## Fe2CoNi (Heusler): search over pressure for a target mean nearest-neighbour distance

I want to find the pressure at which the mean nearest-neighbour distance of Fe2CoNi (Heusler) reaches 2.421 Å, within 0.005 Å, using EAM calculations in LAMMPS. Runs are possible at 0, 3, 6 and 12 GPa and at no other setting.

First setting tried: 12 GPa. Result: 2.405 Å.
Result is too low. From physics, pressure usually brings the atoms closer together. Next I ran 3 GPa, and it gave 2.444 Å.
Drawing a straight line through the last two points puts the target near 8.3 GPa. At 6 GPa, the nearest available, the result is 2.430 Å.
I found no setting that works. Between the adjacent settings 6 GPa and 12 GPa the result passes through 2.421 Å, but neither run is within tolerance. The nearer one is 6 GPa at 2.430 Å. Drawing a straight line between the two results, I would expect the target at roughly 8.2 GPa.